Adjustment of biaxial strain in the (010) plane to meet a volume per atom specification for SiGeSn2O8 (Cmm2)

This memo reports a search for the biaxial strain in the (010) plane at which SiGeSn2O8 (Cmm2) has a volume per atom of 9.737 Å³, to within 0.030 Å³. All runs use PBEsol in VASP. Only the following settings can be checked: -3.6, -2.4, -1.2 and 0 %.

A first calculation at 0 % returns 10.335 Å³. Current result: too high. It is known that stretching a crystal usually gives it more volume. That points to -1.2 %, which gives 10.135 Å³. A straight line through the last two runs reaches the target at about -3.6 %. The nearest available setting is -3.6 %, which gives 9.742 Å³. Since this is within tolerance, the search ends after three runs.